Which of the crystals that contain phosphorus has the Debye temperature we need

Out of 11 crystals that contain phosphorus, we want the one with a Debye temperature of 291.8 K within 6.0 K. The Debye temperature comes from PBEsol calculations in the unnamed code, done candidate by candidate. From earlier calculations we already know the mean nearest-neighbour distance of every candidate. Here they are:

| candidate | mean nearest-neighbour distance (Å) |
|---|---|
| AlGa5As2P4 (Cm) | 2.369 |
| Al2AsP (Pm) | 2.396 |
| AlGaIn2P4 (Cm) | 2.404 |
| Al5GaAs3P3 (Cm) | 2.390 |
| InP (zinc blende) | 2.545 |
| Ga3AsPN (P3m1) | 2.179 |
| Ga5SbAs2P2 (Imm2) | 2.433 |
| Cs4Ca4SbAs2P (I4mm) | 3.187 |
| Ga5BP6 (Cm) | 2.189 |
| Ga4SbAs2P (P-42m) | 2.440 |
| AlPO4 (I-4) | 1.569 |

A useful guide for crystals that contain phosphorus: in earlier results, a larger mean nearest-neighbour distance mostly came with a lower Debye temperature. We choose candidates with this in mind. Our first calculation is for Cs4Ca4SbAs2P: 165.8 K. Too low. The next candidate is InP, with a smaller mean nearest-neighbour distance of 2.545 Å, and it gives 293.9 K. With 293.9 K, InP meets the target of 291.8 K, so we stop here after two runs.